For Si3Ge (P-4m2) we search for the biaxial strain in the (100) plane that gives a volume per atom of 22.26 Å³ within 0.10 Å³. Each run is a PBE calculation in GPAW. The setup allows runs at -3, -1.5, 0, +1.5 and +3 % and at nothing in between.

A first calculation at −3 % yields 20.35 Å³. The current result is too low. It helps to recall that stretching a crystal usually gives it more volume. Following that, we moved to 0 %, with a result of 21.28 Å³. Drawing a straight line through the last two points puts the target near +3.2 %. So we go to +3 %, which gives 22.31 Å³. That meets the target of 22.26 Å³ within the tolerance, so no further runs are needed.